### Crystals that contain aluminium: selection by band gap

Task: find which of 13 crystals that contain aluminium has a band gap of 2.63 eV, within 0.10 eV. The band gap is calculated for one candidate at a time with AM05 in SIESTA 5.4.2.

Candidates and their known mean atomic masses:

```
candidate             structure  mean atomic mass (u)
AlGa2N3                      R3                 34.74
ScAl                  CsCl type                 35.97
CaAl2Ga2                  P-3m1                 46.70
Al4Ni3Ru                 P4/mmm                 48.13
ScAlN2                   P4/mmm                 24.99
Li2AlRhO4                 P-3m1                 25.97
Al2TeS                   P4/mmm                 53.41
AlH3                      Fd-3m                  7.50
LaAlO3         cubic perovskite                 42.78
NbAl3                    I4/mmm                 43.46
AlGaIn2Te2Se2                C2                 92.44
AlGa2P3                      Cm                 43.23
Al2Ga4P3N3                 C222                 38.98
```

Guiding rule, from earlier results for crystals that contain aluminium: the mean atomic mass and the band gap mostly move in opposite directions, so a higher mean atomic mass points to a smaller band gap.

1. Al2TeS is calculated first and gives 0.00 eV.
2. Too low. Moving to a lower mean atomic mass, AlH3 (7.50 u) is calculated and yields 2.69 eV.

That matches the target of 2.63 eV, so this crystal is the one sought. The search is complete after two runs.